## BaLiP (P6_3/mmc): setting the shear modulus by share of Ba replaced by Sr

Goal: find the share of Ba replaced by Sr at which the shear modulus of BaLiP (P6_3/mmc) reaches 35.99 GPa, within 0.40 GPa. Calculations with PBEsol in VASP are used to answer this. Of all possible settings, only 0, 25, 50, 75 and 100 % can be used in a run.

A first run is made at 0 % and gives 31.06 GPa. With the starting run at the edge of the range and its value too low, all remaining candidates lie on one side. Result for 50 %: 33.85 GPa. From the last two runs, a linear estimate gives roughly 88 %. The closest setting that can be run is 100 %, and it yields 39.22 GPa. A straight line through the last two runs reaches the target near 70 %. The nearest available setting is 75 %, which gives 36.17 GPa. That is within tolerance, so the search stops here.